HfC (rock salt) with the share of C replaced by N varied to match a required bulk modulus

Task: find the share of C replaced by N that gave HfC (rock salt) a bulk modulus of 284 GPa, to within 2 GPa. The calculations were done with PBEsol in VASP. Only 0, 25, 50, 75 and 100 % were open to calculation, so the answer had to be chosen from among these values.

At 100 %, the first calculation gave 294 GPa. With the first run at the end of the available range and its result too high, every remaining candidate lay on one side. We took 50 % next and obtained 275 GPa. A straight line through the last two runs reached the target at about 74 %. The nearest available setting was 75 %, which gave 285 GPa. The search was finished after three runs: at 75 %, the value came to 285 GPa.